The search covers 11 crystals that contain gallium and looks for a minimum direct gap of 0.308 eV, allowing 0.070 eV. Candidates are calculated singly with PBE, using VASP 6.6.1. As a starting point, the workflow draws on earlier calculations of the formation energy, listed here for every candidate.

| candidate | structure | formation energy (eV/atom) |
|---|---|---|
| Al2GaInN4 | P-4m2 | -0.744 |
| Al2Ga2Sb3As | R3m | -0.190 |
| Sc2AlGaIn2N6 | Pm | -0.652 |
| Sc2Ga3BN6 | Cm | -0.751 |
| Al3GaB2As6 | Cm | -0.152 |
| MgGa4CdO8 | F-43m | -1.870 |
| Al5GaWO12 | P1 | -2.556 |
| Al3Ga2BP6 | P3m1 | -0.370 |
| AlGa2SbAs2 | Cm | -0.299 |
| AlGaAg2Te4 | I-4 | -0.324 |
| AlGa7As5P3 | Cm | -0.385 |

Among crystals that contain gallium, earlier results show that those with a higher formation energy mostly have a smaller minimum direct gap. This guides the choice of the next candidate.

1. For Al2GaInN4, the first crystal calculated, the minimum direct gap is 1.622 eV.
2. This is too high, so the next candidate should have a higher formation energy. The choice is Al2Ga2Sb3As, whose formation energy is -0.190 eV/atom, and it gives 0.162 eV.
3. The linear estimate from the last two results is a formation energy of about -0.245 eV/atom. Among those left, AlGa2SbAs2 lies closest (-0.299 eV/atom) and gives 0.315 eV.

With this value the crystal meets the requirement, and no further candidates need to be calculated.